**The pressure needed for a target minimum direct gap in AlInAs2 (R3m)**

Goal: find the pressure that brings the minimum direct gap of AlInAs2 (R3m) to 0.848 eV, give or take 0.030 eV. Method: PBEsol, code: GPAW 26.7.0. The setup allows runs at 0, 2, 4 and 8 GPa and at nothing in between.

The first run, at 0 GPa, gives 0.530 eV. With the first run at an end of the range and its value too low, there is just one side left to search. Next in line is 2 GPa, giving 0.695 eV.

A linear estimate from the last two runs points to about 3.9 GPa. We run at the closest available setting, 4 GPa, and get 0.842 eV. The run at 4 GPa gives 0.842 eV, within tolerance. We needed three runs to get there.

To keep the record complete, every run described above appears in the table below, earliest first.

| pressure (GPa) | minimum direct gap (eV) |
|---|---|
| 0 | 0.530 |
| 2 | 0.695 |
| 4 | 0.842 |